### Screening of crystals of space group Imm2 for a given Debye temperature

Which of 10 crystals of space group Imm2 has a Debye temperature of 514 K, within 10 K? Debye temperature is calculated for one candidate at a time with PET-OMat-S in UPET 0.3.1.

Values of the volume per atom, known from earlier calculations, are:

| candidate | volume per atom (Å³) |
|---|---|
| NbVAsP | 15.8 |
| MgZnHg3Te5 | 34.8 |
| GaIn4Bi2P3 | 30.2 |
| In2Se2S | 30.2 |
| GaIn4As2P3 | 26.5 |
| Mg2HgTe3 | 35.3 |
| Ga2In3Sb4As | 32.5 |
| AlGaInAs3 | 25.5 |
| GaIn2As2P | 26.5 |
| Al7As2P3N2 | 17.9 |

The choice of the next candidate follows a trend seen in earlier results for crystals of space group Imm2: a larger volume per atom mostly comes with a lower Debye temperature.

Candidate 1: GaIn4Bi2P3, result 192 K.

The result falls short of the target. The next choice, Al7As2P3N2, has a smaller volume per atom of 17.9 Å³ and gives 521 K.

Search complete: this crystal meets 514 K.